Among 11 films with (111) faces, we look for one with a surface energy of 1.4 J/m², to within 0.1 J/m². Each candidate is calculated in turn, with PBE in VASP.

We start from known values. Earlier calculations give the following mean nearest-neighbour distances:

```
candidate	crystal structure	film	mean nearest-neighbour distance (Å)
Ni3Si(111)	Cu3Au type	6.1 Å	2.453
Co3Ag(111)	Cu3Au type	6.4 Å	2.469
CoSi2(111)	fluorite	15.5 Å	2.308
Al(111)	fcc	11.7 Å	2.855
InNi3(111)	Cu3Au type	8.6 Å	2.548
NiAs2(111)	fluorite	10.2 Å	2.511
CeSn3(111)	Cu3Au type	10.9 Å	3.233
LaBi3(111)	Cu3Au type	5.8 Å	3.395
MgIn3(111)	Cu3Au type	8.0 Å	3.228
Cu2O(111)	Pn-3m	5.0 Å	1.849
Zr3Al(111)	Cu3Au type	10.1 Å	3.012
```

For films with (111) faces, earlier results suggest a simple rule: a larger mean nearest-neighbour distance mostly means a lower surface energy. We follow it here. We begin with InNi3(111), which gives 1.2 J/m². Too low, so we move to a smaller mean nearest-neighbour distance and try CoSi2(111) (2.308 Å), which gives 1.5 J/m². That is within the tolerance, so the search is over.